The search covers 8 films that contain carbon. Sought: an ionisation energy of 5.43 eV within 0.04 eV, calculated with MS2 in VASP, one candidate per run. Before these calculations, each structure was relaxed with PBEsol. Candidates and their band gap from prior calculations:

| candidate | crystal structure | film | band gap (eV) |
|---|---|---|---|
| TiSiC2(11-20) | P3m1 | 9.7 Å | 1.1 |
| KCSN(010) | – | 13 Å, S at the surface | 4.6 |
| BC2N(110) | P222_1 | 7.7 Å | 0.9 |
| K4SeC4S3N4(010) | – | 13 Å, Se at the surface | 4.5 |
| SiC(10-10) | P6_3mc | 5.3 Å, H-capped | 3.6 |
| K4C4S3N4O(010) | – | 13 Å, O at the surface | 4.8 |
| K4TeC4S3N4(010) | – | 13 Å, Te at the surface | 4.0 |
| Si3GeC2(010) | Cc | 10.1 Å | 0.2 |

Among films that contain carbon, those with a larger band gap have mostly had a higher ionisation energy in earlier results. The choice follows this trend.

Starting with K4C4S3N4O(010), the ionisation energy comes out as 5.79 eV. The result is too high. The next candidate is SiC(10-10), with a smaller band gap of 3.6 eV. It gives 5.40 eV. The target was 5.43 eV, and this crystal meets it. Search stopped after two runs.